The target is a density of 3.524 g/cm³ for Al2GaInS5O (P1), with a tolerance of 0.020 g/cm³. We vary the biaxial strain in the (001) plane and calculate each setting with PBEsol in the unnamed plane-wave code. For this question the available settings are -3, -1.5, 0, +1.5 and +3 %. Intermediate values cannot be run.

Our starting point is 0 %, which gives 3.674 g/cm³. The result so far is too high, and stretching a crystal usually lowers its density. On that basis the search continues with +1.5 %, which returns 3.597 g/cm³. The last two points, joined by a straight line, suggest about +2.9 %. We take the nearest available setting, +3 %, which gives 3.520 g/cm³. With this result inside the tolerance, the search is complete. It took three runs in total.